The aim of this search is the pressure that brings the lattice parameter c of ZnPb3S4 (R-3m) to 39.3454 Å within 0.0400 Å. All runs use PBE+D3(BJ) in CP2K. I can only run calculations at the following settings: 0, 2, 4 and 6 GPa.

At 0 GPa I get 39.9373 Å.

The value so far was too high. Since pressure usually shortens the lattice parameters, I moved to 2 GPa, on the side this points to, and obtained 39.6020 Å.

On a linear estimate through the last two runs, the target lies at about 3.5 GPa. I used 4 GPa, the nearest available, and obtained 39.3374 Å.

This is within the tolerance, so I stopped the search after three runs.